The target is a volume per atom of 28.679 Å³, within 0.600 Å³, among 17 crystals that contain strontium. Each candidate is calculated in turn with PBE, using Quantum ESPRESSO.

The table lists the candidates with their known mean atomic masses.

| candidate | structure | mean atomic mass (u) |
|---|---|---|
| Sr2SbPO6 | Fm-3m | 42 |
| Sr2NbBiO6 | P4/mmm | 57 |
| Sr2HfTiO6 | Pmm2 | 50 |
| SrHfSb2Te2 | P4mm | 127 |
| Sr2HfO4 | Pbam | 60 |
| BaSrCrBiS6 | F-43m | 68 |
| BaSrTi2S6 | P-6m2 | 51 |
| SrSi2Sn2 | P-3m1 | 76 |
| BaSrTi2O6 | Cm | 42 |
| Sr2CrO4 | I4/mmm | 42 |
| Sr2TiNbO6 | I4/m | 41 |
| Sr2ZrTiO6 | I4/m | 41 |
| SrMg2 | P6_3/mmc | 45 |
| SrGa2P2 | P6_3/mmc | 58 |
| SrCaAl4Si4 | P2/m | 35 |
| BaSrTi2Se6 | P4/mmm | 79 |
| BaSrHfTiO6 | Pmmm | 55 |

The choice is guided by earlier results for crystals that contain strontium: those with a higher mean atomic mass mostly have a larger volume per atom.

1. Starting with BaSrCrBiS6 gives 25.061 Å³.
2. Since the result falls short of the target, SrSi2Sn2 follows, its mean atomic mass being higher at 76 u. The result is 27.326 Å³.
3. A straight line through the last two results puts the target at a mean atomic mass of about 81 u. Of the remaining candidates, BaSrTi2Se6 comes nearest (79 u) and gives 25.742 Å³.
4. Against expectation, the result for BaSrTi2Se6 moves away from the target, so mean atomic mass is not the only influence. With the result too low, SrHfSb2Te2 is chosen for its higher mean atomic mass of 127 u. It returns 28.940 Å³.

This crystal matches the target of 28.679 Å³ and is the one that was looked for. The search ends after four runs.